This section asks one question. What pressure gives Ta2O5 (C2/c) an energy of the first bright exciton of 4.581 eV, within 0.009 eV? Runs with HSE06+BSE in VASP 6.6.1 settle it. All structures were first relaxed with r2SCAN. The calculations here used those structures. The available settings are 0, 3, 6 and 9 GPa. No others can be used.

The first run, at 3 GPa, gives 4.472 eV.

The value is too low. A single run gives no direction, so we try 9 GPa. The result is 4.582 eV. The result lies within the tolerance. No further runs are needed.